The aim is to find which of 12 crystals that contain sodium has a minimum direct gap of 3.53 eV, to within 0.20 eV. The minimum direct gap is calculated for one candidate at a time with HSE06@PBE in GPAW. Before these calculations, the structures had been relaxed using r2SCAN. The mean atomic mass of each candidate is already known and is listed below.

```
candidate,mean atomic mass (u)
K2NaAsCl6 (Fm-3m),39
K3NaSe2O6 (P-3),33
NaSrCO3F (P-6m2),27
NaMgSb (P4/nmm),56
Na2HgI4 (I-4),108
NaAuBr2 (R-3m),95
Na3AsS4 (I-43m),34
NaLaO2 (R-3m),48
Na2HgS2 (I4/mmm),62
Na2AgI3 (P-3m1),89
Na2SrGeS4 (I-42m),42
NaLaTe2 (R-3m),104
```

In earlier results for crystals that contain sodium, those with a higher mean atomic mass have mostly had a smaller minimum direct gap. This trend, which holds for crystals that contain sodium, is used to guide the choice.

The first calculation, for NaMgSb, gives a minimum direct gap of 1.75 eV. The value is below the target. The next candidate has a lower mean atomic mass: NaSrCO3F, at 27 u, which gives 5.32 eV. A straight line through the last two results puts the target at a mean atomic mass of about 42 u. Of the candidates left, Na2SrGeS4 comes nearest (42 u), and it gives 3.64 eV. The search is complete after three runs, as this is the crystal sought.